At what share of In replaced by Sc does the shear modulus of InCuO2 (R-3m) reach 41 GPa, to within 1 GPa? This question is addressed here by calculations with PBEsol in the unnamed code. The set of settings at which calculations were possible is limited to 0, 33.3, 66.7 and 100 %.

Calculated at 33.3 %, the value is 38 GPa. This falls below the target. A second calculation, at 100 %, is needed to determine the direction of change, and it gives 47 GPa. A straight line through the preceding two runs meets the target at approximately 56 %. Since 66.7 % is the nearest setting available, the calculation is made there, giving 41 GPa. This value meets the target of 41 GPa within the tolerance, so no further runs are required.

The complete sequence of runs is given in the table that follows, beginning with the earliest.

<table>
<tr><th>share replaced (%)</th><th>shear modulus (GPa)</th></tr>
<tr><td>33.3</td><td>38</td></tr>
<tr><td>100</td><td>47</td></tr>
<tr><td>66.7</td><td>41</td></tr>
</table>